Runs with PBE in CP2K are used to determine the biaxial strain in the (001) plane at which LaYTa2O8 (C2) has a minimum direct gap of 4.210 eV, within 0.007 eV. Runs can be carried out at -0.75, 0, +0.75 and +1.5 %, and nowhere in between.

At -0.75 %, the first calculation gives 4.162 eV.

A value below the target from the first run, taken at an end of the range, leaves only one direction open. Next in that direction is +0.75 %, with a result of 4.258 eV.

A straight line through the last two runs reaches the target at about 0.00 %. The nearest available setting is 0 %, which gives 4.211 eV.

This meets the target within the tolerance, so the search is complete after three runs.